The question was which of 13 crystals of space group P-4m2 reaches a band gap of 0.54 eV within 0.10 eV, and we answered it by calculating one candidate at a time with PBEsol in Quantum ESPRESSO 7.5. The formation energy of every candidate is available from earlier calculations and is collected here.

| candidate | formation energy (eV/atom) |
|---|---|
| In5TlBi6 | -0.01 |
| Ga3BP2N2 | -0.34 |
| Mg2SeS | -1.31 |
| Zr2Hf2SiGe3O16 | -2.79 |
| Hf3TiO8 | -3.43 |
| ZnCdO2 | -1.21 |
| KYMgN2 | -0.73 |
| CdCuO2 | -0.75 |
| ZrTiS4 | -1.21 |
| NbSnC2 | 0.60 |
| CsTiCuN2 | -0.64 |
| Ca6As2I3Br3 | -1.74 |
| BaNaInP2 | -0.19 |

The choice is guided by earlier results for crystals of space group P-4m2, in which a higher formation energy mostly came with a smaller band gap.

We started with KYMgN2, which gives 1.11 eV.

The value is above the target, and the next candidate therefore has a higher formation energy. For Ga3BP2N2, with -0.34 eV/atom, the result is 0.21 eV.

The last two results, taken on a straight line, call for a formation energy near -0.48 eV/atom, and the best match remaining, CsTiCuN2 with -0.64 eV/atom, gives 0.49 eV.

This lies within the tolerance around the target of 0.54 eV, so this crystal is the one sought, found after three runs.